**Control of maximum zone-centre phonon frequency without LO shift in ZrAsBr (single layer) by biaxial strain in its plane**

Problem: determine the biaxial strain in its plane that gives ZrAsBr (single layer) a maximum zone-centre phonon frequency without LO shift of 234.15 cm⁻¹ ± 1.00 cm⁻¹. Method: PBE, as run in Quantum ESPRESSO 7.5. The setting can take only the values 0, +1, +2 and +4 %, and each run uses one of these.

At +1 %, the starting point, the result is 250.77 cm⁻¹. The target is lower than this. A second run, at +2 %, is needed to see in which direction to proceed, and it gives 246.00 cm⁻¹.

A linear estimate gives about +4.5 %. The next run uses the nearest available setting, +4 %, and yields 234.37 cm⁻¹. This meets the target of 234.15 cm⁻¹ within the tolerance. The search is complete.